Goal: find a crystal among 10 sheets that contain tellurium with an ionisation energy of 4.90 eV ± 0.06 eV. Each candidate gets its own PBE+D3(BJ) run in VASP. Here is the band gap for each candidate, taken from earlier calculations.

<table>
<tr><th>candidate</th><th>form</th><th>band gap (eV)</th></tr>
<tr><td>Bi4Te5Se</td><td>2 layers</td><td>0.514</td></tr>
<tr><td>Bi2Te2Se</td><td>3 layers</td><td>0.377</td></tr>
<tr><td>TeSeO6</td><td>2 layers</td><td>2.223</td></tr>
<tr><td>TeO2</td><td>2 layers</td><td>2.322</td></tr>
<tr><td>Bi2TeSe2</td><td>turned 180°, Se over Se</td><td>0.919</td></tr>
<tr><td>PtTe2</td><td>parallel, Te over Te</td><td>0.275</td></tr>
<tr><td>MoTe2</td><td>parallel, Te over Te</td><td>1.032</td></tr>
<tr><td>Bi4Sb2Te9</td><td>2 layers</td><td>0.478</td></tr>
<tr><td>InTeI</td><td>2 layers</td><td>1.156</td></tr>
<tr><td>InCuTe2</td><td>3 layers</td><td>0.276</td></tr>
</table>

Guide for the choice: in earlier results for sheets that contain tellurium, those with a larger band gap mostly also have a higher ionisation energy.

1. First candidate: Bi4Te5Se. Its ionisation energy comes out at 5.04 eV.
2. That's too high, so next is a crystal with a smaller band gap: Bi4Sb2Te9, at 0.478 eV. It gives 4.86 eV.

So Bi4Sb2Te9 it is, with 4.86 eV, close enough to 4.90 eV. That took two runs.